Determination of the share of Be replaced by Ru that yields a target Young's modulus in TiBe (CsCl type)

The question addressed here is at which share of Be replaced by Ru the Young's modulus of TiBe (CsCl type) reaches 197.78 GPa, within 5.00 GPa. It is answered by PBEsol calculations in VASP. Within the present scheme, calculations are possible exclusively at 0, 25, 50, 75 and 100 %.

The initial run is made at 25 % and yields 213.94 GPa. As the result is too high and its dependence on the setting is not yet known, a second run follows at 50 %, which yields 225.68 GPa. As the previous step increased the distance from the target, the next run is made at 0 %, on the opposite side, with the result 194.55 GPa. This value meets the target of 197.78 GPa within the tolerance, and no further run is needed. If the runs are interpolated, exactly 197.78 GPa is reached at roughly 4.2 %.